The strain along [010] under uniaxial stress at which the density of Al2NiPt (Pmn2_1) equals 9.30 g/cm³ within 0.01 g/cm³ is sought. Calculations are carried out with PBE in VASP. Calculations can be performed only at -4.5, -3, -1.5 and 0 %.

The first run is made at -1.5 % and gives 9.15 g/cm³. So far the result is too low. It is known that stretching a crystal usually lowers its density. The search is therefore moved to -3 %, and 9.22 g/cm³ is obtained. A straight line through the last two runs reaches the target at about -4.7 %. The nearest available setting, -4.5 %, is used next and gives 9.30 g/cm³. The search therefore ends, the target of 9.30 g/cm³ having been reached within the tolerance after three runs.